## ZnGeO3 (R-3): setting the minimum direct gap by adjusting the biaxial strain in the (11-20) plane

The aim was a minimum direct gap of 5.43 eV for ZnGeO3 (R-3), within 0.03 eV, by adjusting the biaxial strain in the (11-20) plane. All runs were RS-DDH calculations in the unnamed code. For the geometries, I used structures that had been relaxed with r2SCAN beforehand. The set-up only allows runs at -1.5, 0, +1.5 and +3 %, so I can't check any intermediate values.

The first run, at 0 %, gave 5.32 eV. This falls short of the target. With only one point it is unclear in which direction to move, so the next run was at +1.5 %, which gave 5.08 eV. That was the wrong direction. Going to the other side, at -1.5 %, gave 5.44 eV. That falls within the tolerance, so no further runs were needed.